## Crystals that contain magnesium screened for a prescribed effective hole mass

This section describes a search among 12 crystals that contain magnesium for an effective hole mass of 0.34 mₑ, with a tolerance of 0.01 mₑ. Calculations are performed with PBEsol+D3(BJ) in GPAW, one candidate at a time. Prior to these calculations, all structures were relaxed with PBEsol.

Earlier calculations provide the band gap for each candidate. These values are collected below.

| candidate | structure | band gap (eV) |
|---|---|---|
| MgZnCdTe3 | P3m1 | 0.978 |
| MgZn2SeS2 | P3m1 | 1.722 |
| MgZnSi2As4 | I-4 | 1.084 |
| NaLaMg4P4 | P2/m | 0.918 |
| MgZn2Te3 | P3m1 | 1.319 |
| MgZn2BeTe4 | P3m1 | 1.632 |
| MgZn2S3 | P3m1 | 2.233 |
| CaMg2BiAs | P3m1 | 0.466 |
| MgZn4Se5 | R3m | 1.366 |
| MgZn2Se3 | P3m1 | 1.439 |
| MgZnSe2 | R3m | 1.547 |
| MgZn8CdSe10 | Pm | 1.157 |

Candidates are selected using a trend found in earlier results for crystals that contain magnesium: those with a larger band gap mostly have a larger effective hole mass. A first calculation is made for CaMg2BiAs, yielding 0.16 mₑ. This result is below the target, so a crystal with a larger band gap is taken next: MgZn2BeTe4, whose band gap is 1.632 eV. It gives 0.31 mₑ. Drawing a straight line through the last two points, the target should sit near a band gap of 1.865 eV. MgZn2SeS2 is nearest among those left, with 1.722 eV, and comes out at 0.34 mₑ. The target is thereby met within the tolerance, and this crystal is taken as the one looked for.